Strain along [100] under uniaxial stress required for a given volume per atom of GaCuAsBr (I2_12_12_1)

Calculations with PBE in VASP were used to establish at which strain along [100] under uniaxial stress the volume per atom of GaCuAsBr (I2_12_12_1) comes to 24.60 Å³, with a tolerance of 0.01 Å³. No settings other than -2.25, -1.5, -0.75 and 0 % are accessible in the calculations.

The first setting tested was 0 %, giving 24.76 Å³. As the result is too high and stretching a crystal usually gives it more volume, the search was moved accordingly. With −1.5 %, 24.65 Å³ was obtained. Joining the last two results by a straight line puts the target at roughly −2.18 %. At −2.25 %, the nearest available setting, the result was 24.60 Å³. With this result inside the tolerance, the search was concluded after three runs.

The following table collects every run described in this section, ordered as they were made.

```
strain (%)  volume per atom (Å³)
0                          24.76
−1.5                       24.65
−2.25                      24.60
```